At what share of Nb replaced by W does NbO (Pm-3m) reach a distance to the site's neighbours of 2.106 Å, within 0.002 Å? I addressed this with a series of PET-MAD-S 1.6 calculations in UPET. Calculations can be carried out only at the following settings: 0, 4.17, 8.33 and 16.67 %.

I began at 8.33 % and obtained 2.096 Å. With the result below the target and no direction yet known, I tried 0 % next, which gave 2.114 Å. From a linear estimate through the last two points, the target should lie at roughly 3.7 %. I chose 4.17 % as the nearest available setting, which gave 2.102 Å. Neither 0 % nor 4.17 % brought the result within the tolerance, although these adjacent settings bracket the target of 2.106 Å. The best of the two is 4.17 %, at 2.102 Å. By linear interpolation, the target would be met at approximately 2.8 %.